Which of 14 crystals that contain indium has a mean nearest-neighbour distance of 2.216 Å, within 0.040 Å? The mean nearest-neighbour distance is calculated for one candidate at a time with r2SCAN in VASP.

For every candidate, the mean atomic mass is known in advance:

```
candidate           mean atomic mass (u)
GaIn3Te2Se2 (F222)                   103
RbKInCuCl6 (R-3m)                     52
In2CdO4 (spinel)                      58
Sc6AlInN8 (Pmm2)                      33
ZnIn4CdSe8 (C2)                       91
Mg2In2CdSiO8 (Cm)                     39
Al3InAs4 (P2/m)                       62
InAuSn3 (Cc)                         134
Ga2In4AsP5 (Cm)                       69
InAlN2 (R3m)                          42
Nb6InPb (Pm-3)                       110
GaInS3 (Cc)                           56
In3AsP2 (P-3m1)                       80
In2CdGeBi4 (I-42m)                   156
```

Among crystals that contain indium, a higher mean atomic mass has mostly gone with a larger mean nearest-neighbour distance in earlier results, and the search uses this.

Starting with GaIn3Te2Se2, we obtain a mean nearest-neighbour distance of 2.889 Å. The result is above the target. We turn to Sc6AlInN8, whose mean atomic mass is lower at 33 u, and obtain 2.204 Å. This crystal is therefore the one sought, and the search ends after two runs.